To find which of 12 crystals that contain antimony has a density of 6.5 g/cm³ within 0.2 g/cm³, I calculated the density for one candidate at a time with PET-OMat-S in UPET 0.3.1. Here are the candidates with their mean atomic mass, which is known beforehand.

| candidate | structure | mean atomic mass (u) |
|---|---|---|
| Hf2Sb | P4/nmm | 160 |
| AlIn3B2Sb3P3 | P31m | 71 |
| Al2In2SbAsP2 | Pmm2 | 68 |
| InAu2SnSb | P3m1 | 150 |
| In4BiSb3 | Cm | 129 |
| Ba2SbAsS6 | Fm-3m | 66 |
| MnCdSb2 | P4/nmm | 103 |
| ErYNi2Sb2 | P-4m2 | 103 |
| Ge2Sb2S5 | Cm | 61 |
| Ti3Sn2Sb2 | C2/m | 89 |
| Ga6Sb3As2P | P31m | 80 |
| Ga3InSbAs3 | Pmm2 | 84 |

What helps in picking candidates is that, for crystals that contain antimony, earlier results mostly pair a higher mean atomic mass with a higher density.

Starting with Al2In2SbAsP2, the result is 4.3 g/cm³. The result is below the target, so I moved to a crystal with a higher mean atomic mass, namely MnCdSb2 (103 u). That gives 7.3 g/cm³. Fitting a straight line to the last two results gives a mean atomic mass of about 94 u. The remaining candidate closest to that is Ti3Sn2Sb2 (89 u), and it comes out at 6.4 g/cm³. So this crystal is the one, found after three runs.